## The minimum direct gap of ScPbPBr2 (P-6m2) as a function of pressure: search for the target value

At which pressure does the minimum direct gap of ScPbPBr2 (P-6m2) come to 1.67 eV, within 0.02 eV? This is answered by HSEsol calculations carried out in VASP. The crystal structures were relaxed with r2SCAN+rVV10 before these calculations. Runs are restricted to 0, 1.5, 3 and 4.5 GPa, and no other settings can be used.

A first run is made at 3 GPa, giving 1.37 eV.

Since the result is too low and one run does not show the direction, 4.5 GPa is tried next. The result is 1.26 eV.

Linear estimation from the last two runs gives about -1.1 GPa. The run is made at 0 GPa, the closest available, with the result 1.66 eV.

This result lies within the tolerance of the target value, so no further runs were made.

All runs described above are listed below in the order in which they were made.

| pressure (GPa) | minimum direct gap (eV) |
|---|---|
| 3 | 1.37 |
| 4.5 | 1.26 |
| 0 | 1.66 |